The aim was to find the strain along [111] under uniaxial stress at which the band gap of TiNiGe (half-Heusler) came to 0.790 eV, within 0.005 eV. The runs used HSEsol in VASP. Only a fixed set of settings was available for the simulations: 0, +0.8, +1.6 and +2.4 %.

A first calculation at +0.8 % yielded 0.851 eV. The value was above the target, but one run gave no direction, so the next was made at 0 %, giving 0.882 eV.

According to a linear estimate from the last two points, the target lay at about +2.37 %. The run at +2.4 %, the nearest setting, gave 0.789 eV. This result fell within the tolerance, so no further runs were needed. In all, the search took three runs.

For reference, the runs appear below in the sequence in which they were performed.

| strain (%) | band gap (eV) |
|---|---|
| 0.8 | 0.851 |
| 0 | 0.882 |
| 2.4 | 0.789 |